### Finding the pressure that gives CoPSe3 (R-3) the wanted lattice parameter c

We want to know at what pressure the lattice parameter c of CoPSe3 (R-3) comes to 17.5552 Å, give or take 0.1000 Å. To find out, we run r2SCAN+rVV10 in VASP. Runs can only be done at the following settings: 0, 2, 4 and 8 GPa.

Starting at 0 GPa, we obtain 18.3154 Å.

We know that pressure usually shortens the lattice parameters. With the current value too high, that points towards 2 GPa, and the run there gives 17.5338 Å.

This value is close enough to the target, and we stop after two runs.

For the record, interpolation between runs gives about 1.95 GPa for exactly 17.5552 Å.